At which biaxial strain in the (001) plane does FeB (Pnma) have a density of 7.127 g/cm³, to within 0.020 g/cm³? We address this with PBE calculations in VASP 6.6.1. Runs were possible only at the settings -2, -1, 0, +1 and +2 %.

A first calculation at 0 % returns 6.952 g/cm³.

The result so far is too low. It is known that stretching a crystal usually lowers its density. The next run therefore uses −2 %. It gives 7.115 g/cm³. This value meets the target of 7.127 g/cm³ within the tolerance. The search is complete.